# Finding the strain along [001] under uniaxial stress that sets the uniaxial stress of Mg2Si (antifluorite)

Which strain along [001] under uniaxial stress brings the uniaxial stress of Mg2Si (antifluorite) to 3.290 GPa? We accept results within 0.400 GPa. Each run is done with VASP at the r2SCAN+rVV10 level. The list of possible settings is fixed: -3, -1.5, +1.5 and +3 %. Runs at other settings are not possible.

The first run, at −1.5 %, gives −1.874 GPa. The last result is too low. The relevant physics is that more stretching needs more tensile stress. +3 % lies on the side this suggests. Its result is 3.527 GPa. That is within the tolerance of the target. The search ends here. For exactly 3.290 GPa, interpolation gives a setting of about +2.80 %.